For MgCdSe2 (R3m), the biaxial strain in the (10-10) plane is varied until the strain normal to the plane reaches -1.1 % within 0.1 %, with each run calculated by PET-MAD-S 1.6 in UPET 0.3.1. The choice is limited to -1, -0.5, +0.5 and +1 %, because runs were possible only at these settings.

The first run, at +0.5 %, gives -0.6 %. Up to this point the value was too high. It is known that a crystal that is stretched in a plane usually gets thinner across it, so the search moved to +1 % and obtained -1.1 %. This meets the target within the tolerance, which ended the search.